### Target mean nearest-neighbour distance of Ga2CS (R3m): scan over strain along [0001] under uniaxial stress

Calculations with r2SCAN+D3(BJ) in GPAW were run for Ga2CS (R3m) to find the strain along [0001] under uniaxial stress giving a mean nearest-neighbour distance of 2.0719 Å, within 0.0006 Å. Runs could be carried out only at -2, -1, 0, +1 and +2 %.

At 0 %, the first calculation gave 2.0755 Å. So far the value had been too high. It is established that stretching a crystal usually moves its atoms apart, so −2 % was chosen for the next run, and it gave 2.0687 Å. A straight line through the last two runs reached the target at about −1.1 %. The nearest available setting was −1 %, which gave 2.0721 Å. This was within the tolerance, and the search ended there.